**A worked example: the band gap of BaO2 (I4/mmm) as a function of the thickness of a film with (001) faces**

Suppose we need the band gap of BaO2 (I4/mmm) to be 2.132 eV, to within 0.009 eV. At which thickness of a film with (001) faces does that happen? Calculations with PBEsol in CP2K can tell us. For the geometry, the structures were taken as relaxed earlier with r2SCAN. Before you choose, check which settings are available. The calculations exist only for 6.8, 10.1, 13.5 and 16.9 Å.

To begin, a run at 13.5 Å yields 2.166 eV.
This value is above the target, and one point alone does not show the direction to move. A second run at 6.8 Å gives 2.321 eV.
That moved away from the target. We therefore switch to the other side and try 16.9 Å, which gives 2.137 eV.
This result is close enough to the target of 2.132 eV, and the search stops here after three runs.